Which biaxial strain in the (001) plane puts the Fermi velocity of MnFe2Co (P2/m) at 2.31 ×10⁵ m/s, within 0.01 ×10⁵ m/s? Calculations with PBE in SIESTA settle it. Runs are only available at -2, -1, 0, +1 and +2 %.

A first run at −1 % gives 2.25 ×10⁵ m/s.
That falls short, and the direction isn't clear from one run. At 0 % I get 2.29 ×10⁵ m/s.
Right direction, but not far enough, so next is +1 %: 2.35 ×10⁵ m/s.
No setting reaches 2.31 ×10⁵ m/s within the tolerance. 0 % and +1 % are neighbours and bracket it, but both miss. The closest is 0 % with 2.29 ×10⁵ m/s, and a straight line between the two results crosses 2.31 ×10⁵ m/s at about +0.3 %.